For AlGa2In3N6 (P31m), I searched for the strain along [0001] under uniaxial stress that gives a volume per atom of 13.31 Å³ within 0.02 Å³, using calculations with PBEsol in the unnamed code. I could only run the calculations at -3, -1.5, 0, +1.5 and +3 %.

My first run, at 0 %, gave 13.22 Å³. Because stretching a crystal usually gives it more volume, and my value was too low, I tried +1.5 % next and obtained 13.32 Å³. Because this result is within the tolerance of the target, I did not need any further runs.